**Selecting among crystals that contain palladium by volume per atom**

Calculations with PBEsol in the unnamed code are used to find, among 14 crystals that contain palladium, one whose volume per atom is 15.858 Å³ within 0.300 Å³. Candidates are taken one at a time. The table below gives the known mean atomic mass of each candidate.

```
candidate     structure  mean atomic mass (u)
Pd6TeSe5            R32                  96.7
PdMoSi2          P4/mmm                  64.6
CoPdGe2          P2_1/c                  77.7
MnInPd2         Heusler                  95.6
Sc2PdPtSb2        P-4m2                 105.8
LaPdSb2          P4/nmm                 122.2
TiPd3Si8          Pm-3m                  49.3
Mn2NiPd          P4/mmm                  68.7
PdIrSi             Amm2                 108.9
ZrPd6Si3Ge3       P-6m2                  79.4
Pd2Rh         CdI2 type                 105.2
Pd3Sn        Cu3Au type                 109.5
AlCuPd2          P4/mmm                  75.8
Pd3PtSi4             Pm                  78.3
```

The choice is guided by earlier results for crystals that contain palladium: within that group, those with a higher mean atomic mass mostly show a larger volume per atom.

Beginning with LaPdSb2, the result is 24.823 Å³. The value is too high. A crystal with a lower mean atomic mass is taken next, PdMoSi2 (64.6 u), and gives 13.730 Å³. A linear estimate based on the last two results puts the required mean atomic mass at about 75.6 u. The nearest candidate left is AlCuPd2, with 75.8 u, and the calculation gives 13.401 Å³. With AlCuPd2 the result moves the wrong way, so the mean atomic mass is only a rough guide. The search continues from here. Since the result falls short of the target, Pd6TeSe5 is chosen next for its higher mean atomic mass of 96.7 u. Its value is 18.380 Å³. A linear estimate from the last two results places the target at a mean atomic mass of about 86.1 u. The nearest remaining candidate is ZrPd6Si3Ge3, at 79.4 u, which yields 15.463 Å³. The result is below the target, which points to a crystal with a higher mean atomic mass. MnInPd2, whose mean atomic mass is 95.6 u, gives 15.675 Å³. Being within the tolerance, this crystal satisfies the search, and no further candidates are examined.